This page records a search for the biaxial strain in the (001) plane that gives TaCrN2 (P4/mmm) a mean nearest-neighbour distance of 2.0882 Å, within 0.0030 Å. All runs were made with SevenNet-l3i5 in SevenNet. Runs may be carried out at 0, +1.5, +3 and +4.5 %, and at no other settings.

At 0 %, a value of 2.1444 Å is found in the first run. Too high a value was returned by the first run, made at an extreme setting. This left settings on a single side, of which +1.5 % was taken next. It gave 2.1228 Å.

A straight line through the last two runs reaches the target at about +3.9 %. The nearest available setting, +4.5 %, gives 2.0885 Å. Since the tolerance is satisfied, the search stops at this point, after three runs.